Sought: one of 8 crystals of three elements with an effective electron mass of 0.25 mₑ, within 0.01 mₑ. Candidates are calculated one at a time with revPBE+D3(BJ) in Quantum ESPRESSO. The structures used here were relaxed with PBEsol in advance. Values of the minimum direct gap, taken from earlier calculations, are listed for all candidates.

```
candidate         minimum direct gap (eV)
Ba2HgO3 (C2/c)                      1.391
GaAlN2 (P3m1)                       2.853
Ga2CS (R3m)                         1.234
Ca3SbN (Pm-3m)                      0.384
GaAl3N4 (P3m1)                      3.417
Mg2SiO4 (spinel)                    5.187
AlGa2As3 (I-4m2)                    0.917
Ga2AsP (Pmn2_1)                     0.985
```

Within crystals of three elements, earlier results show minimum direct gap and effective electron mass mostly rising together, a larger minimum direct gap with a larger effective electron mass. This guides the search.

Mg2SiO4 is calculated first and gives 0.40 mₑ. Too high. Next is a crystal with a smaller minimum direct gap: GaAlN2, at 2.853 eV. It gives 0.25 mₑ. The result is within the tolerance. This crystal is the one sought, found after two runs.